Crystals that contain iron: search by shear modulus

The task is to find, among 10 crystals that contain iron, one with a shear modulus within 3.00 GPa of 66.76 GPa. Each candidate requires a separate MACE-MPA-0 calculation in MACE 0.3.16. For each candidate, the volume per atom is available from earlier calculations. The values are these:

```
candidate            volume per atom (Å³)
MnFe7 (P-6m2)                       10.17
MnFe4Co2 (Fmm2)                     11.56
Cr3Fe3Bi2 (P-6m2)                   16.39
Fe2SiGe (P-6m2)                     13.52
La2FeBiO6 (P-6m2)                   16.44
InFe5 (Cmmm)                        13.31
TiVFe2 (P4/mmm)                     12.36
MnFeNi3PdPt2 (Amm2)                 13.30
MnFe2PtGe2 (P3m1)                   13.63
FeCoPd2 (I-4m2)                     13.76
```

In earlier results for crystals that contain iron, the shear modulus mostly falls as the volume per atom rises: a larger volume per atom goes with a lower shear modulus. The candidates are chosen accordingly.

1. The first candidate is Cr3Fe3Bi2, with a shear modulus of 19.19 GPa.
2. Too low. Next: MnFeNi3PdPt2, with a smaller volume per atom (13.30 Å³). Result: 88.97 GPa.
3. A linear estimate gives about 14.28 Å³ for the volume per atom required. Among the candidates not yet calculated, FeCoPd2 is closest at 13.76 Å³. Its result is 58.24 GPa.
4. From a straight line through the two latest results, the volume per atom sought is about 13.63 Å³, so MnFe2PtGe2, whose volume per atom of 13.63 Å³ is nearest among those remaining, is calculated next. It gives 24.41 GPa.
5. The result for MnFe2PtGe2 moved away from the target, contrary to the rule of thumb, so the volume per atom does not determine the outcome alone. The search continues. Since the value lies below the target, InFe5 is chosen for its smaller volume per atom of 13.31 Å³. It yields 66.91 GPa.

This crystal is the one sought, and the search ends after five runs.